# Finding the biaxial strain in the (100) plane that gives Si7Ge3 (Cm) a chosen in-plane stress

Let us ask at what biaxial strain in the (100) plane the in-plane stress of Si7Ge3 (Cm) equals 1.39 GPa, allowing a tolerance of 0.30 GPa. The answer comes from calculations with GFN1-xTB, made in tblite. We are restricted to the settings -2, -1, +1 and +2 %, since these are the only ones for which calculations can be run.

The search starts at -2 %, where the calculation gives -3.30 GPa. The value so far is too low. Since more stretching needs more tensile stress, the next setting lies on the side that corrects this, and it is -1 %. It gives -1.61 GPa.

A straight line through the last two points meets the target at about +0.8 %. The nearest available setting, +1 %, yields 1.52 GPa. This lies within the tolerance of the target, so the search ends after three runs.

Taken together, the runs just described form the sequence shown in the table below.

```
strain (%)  in-plane stress (GPa)
-2                          -3.30
-1                          -1.61
1                            1.52
```